Matching a required volume per atom within a set of crystals of three elements

We are looking for a volume per atom of 30.0 Å³, within 0.8 Å³, among 12 crystals of three elements. The volume per atom is calculated for one crystal at a time, with SCAN in VASP 6.6.1.

We already know the mean atomic mass of every candidate, as listed below.

```
candidate  structure  mean atomic mass (u)
SiGeSn3           Pm                  91.4
MgSb2O6      P-42_1m                  40.4
Ga2SbAs        P-4m2                  84.0
SrYPb6         Fm-3m                 177.5
GePb4C3         Amm2                 117.2
Li6TeC         P-6m2                  22.7
Hf6FeSb2       P-62m                 152.3
Al2CdS4          I-4                  42.1
In4CN3         Pm-3m                  64.2
Ba4Sb2O       I4/mmm                 115.5
LaMoGe3     P6_3/mmc                  90.5
SiPbSb2          R3m                 119.7
```

For crystals of three elements, earlier results show the mean atomic mass and the volume per atom mostly rising together, so a higher mean atomic mass suggests a larger volume per atom. That guides our choice.

We start with Al2CdS4, which gives 22.5 Å³. This is too low, so a crystal with a higher mean atomic mass is chosen next: Ga2SbAs, with a mean atomic mass of 84.0 u. It gives 25.7 Å³. Using a linear estimate through the last two points, we aim for a mean atomic mass of about 140.3 u. That leads us to Hf6FeSb2, with 152.3 u, and the result is 19.9 Å³. So Hf6FeSb2 did not behave as the rule of thumb predicts. The mean atomic mass does not tell the whole story, but we continue the search. Being below the target, the result points to a higher mean atomic mass. For SrYPb6 (mean atomic mass 177.5 u), the calculation gave 29.5 Å³. The result is close enough, so the search can stop here with this crystal.